**Screening films with (110) faces for a target electron affinity**

Calculations with HSE06@PBE in GPAW are run on one candidate at a time to find which of 12 films with (110) faces has an electron affinity of 2.66 eV, within 0.10 eV. Before the calculations, the structures were relaxed using PBE. The table sets out the band gap of every candidate, as known from earlier calculations.

```
candidate     crystal structure                    film  band gap (eV)
SnO2(110)                 I-42d                  10.3 Å            3.1
InP(110)            zinc blende                  12.6 Å            1.6
In2BiSb(110)                  –  9 Å, Bi at the surface            1.0
SiC(110)            zinc blende         7.8 Å, H-capped            3.0
LiZnN(110)         half-Heusler                  10.4 Å            1.5
MgSiN2(110)               I-42d                   6.5 Å            3.6
Na2S(110)          antifluorite                   9.3 Å            3.2
LiInTe2(110)              I-42d                  11.5 Å            2.4
Cd3Se2S(110)                  –  13 Å, S at the surface            1.8
SnC(110)            zinc blende         5.4 Å, H-capped            3.1
In2Se3(110)                Imm2                   7.7 Å            2.3
K2SiF6(110)               Fm-3m                   8.8 Å            8.8
```

Earlier results suggest that, within films with (110) faces, the electron affinity is mostly smaller where the band gap is larger. This informs the next choice.

1. A first calculation, for SnC(110), gives 2.11 eV.
2. Below target. Next is In2Se3(110), whose band gap is smaller, at 2.3 eV. It returns 4.34 eV.
3. A straight line through the last two results puts the target at a band gap of about 2.9 eV. Of those left, SiC(110) comes nearest (3.0 eV) and gives 2.67 eV.

That matches the target of 2.66 eV within the tolerance, so this is the crystal looked for, found after three runs.